## The share of Cd replaced by Zn that gives CdTe (wurtzite) a chosen lattice parameter c

For CdTe (wurtzite), the lattice parameter c depends on share of Cd replaced by Zn. The aim is a value of 7.4563 Å, within 0.0100 Å. The calculations are done with bond-order in LAMMPS. The settings at which a calculation may be performed are restricted to 0, 12.5, 50, 75 and 100 %.

At 75 %, the first run yields 7.0870 Å. The value is below the target. The direction is not yet known. A second run at 100 % gives 6.9695 Å. Wrong direction. The next setting is 50 %, on the opposite side. Its result is 7.2139 Å.

A linear estimate puts the target near 0 %. The nearest setting available is 0 %. There the result is 7.4883 Å. The results at 0 % and 50 % bracket the target. A run at 12.5 % lies in between. It gives 7.4194 Å. The available settings cannot reach 7.4563 Å. The target lies between the results of the neighbours 0 % and 12.5 %. Each result is outside the tolerance. The nearer one belongs to 0 %: 7.4883 Å. On a straight line, the target would be reached at about 6 %.